Here we have 11 crystals of two elements. We want one whose transverse speed of sound is 1.9 km/s, give or take 0.1 km/s. The runs use PET-OMat-S in UPET, one candidate at a time. For each candidate, earlier calculations provide the mean nearest-neighbour distance. The following table collects them.

\begin{tabular}{lrr}
\hline
candidate & structure & mean nearest-neighbour distance (Å) \\
\hline
CoPt & P4/nmm & 2.55 \\
NiSe & NiAs type & 2.50 \\
MoN & NiAs type & 2.18 \\
FeN & zinc blende & 1.83 \\
W6Mo & Fmmm & 2.75 \\
Pt4W & I4/m & 2.75 \\
Lu2O3 & P-3m1 & 2.22 \\
Co4Ir & C2/m & 2.48 \\
Ta7W & P2/m & 2.82 \\
LiPt7 & Fm-3m & 2.77 \\
CuRh & WC type & 2.65 \\
\hline
\end{tabular}

The mean nearest-neighbour distance helps us here. In earlier results for crystals of two elements, crystals with a larger mean nearest-neighbour distance mostly had a lower transverse speed of sound. The first candidate is FeN. Its transverse speed of sound comes out as 3.0 km/s. The result is too high. A crystal with a larger mean nearest-neighbour distance should help. We choose Co4Ir, at 2.48 Å, and get 2.9 km/s. This lies above the target. So we move to a larger mean nearest-neighbour distance. Ta7W has 2.82 Å and gives 1.5 km/s. The result is too low. A crystal with a smaller mean nearest-neighbour distance should help. We choose CuRh, at 2.65 Å, and get 2.6 km/s. The value is above the target. Next comes LiPt7, whose mean nearest-neighbour distance is larger at 2.77 Å. The result is 1.9 km/s. This is the crystal we want. It took five runs to find it.